In this part we want to find the biaxial strain in the (001) plane at which the density of Mg2Pb (antifluorite) reaches 5.06 g/cm³, within 0.01 g/cm³. To answer this we ran calculations with PET-OMat-S in UPET 0.3.1. Our choice was restricted to the settings we could actually run, which were -1.5, -0.75, 0, +0.75 and +1.5 %.

The first run, at -0.75 %, gives 5.20 g/cm³. So far the value is too high. We know that stretching a crystal usually lowers its density, so the next step was 0 %, which gave 5.15 g/cm³. A linear estimate based on the last two runs gives about +1.35 %. We ran +1.5 %, as close to that as possible, and obtained 5.06 g/cm³. This meets the target of 5.06 g/cm³ within the tolerance, which ends the search.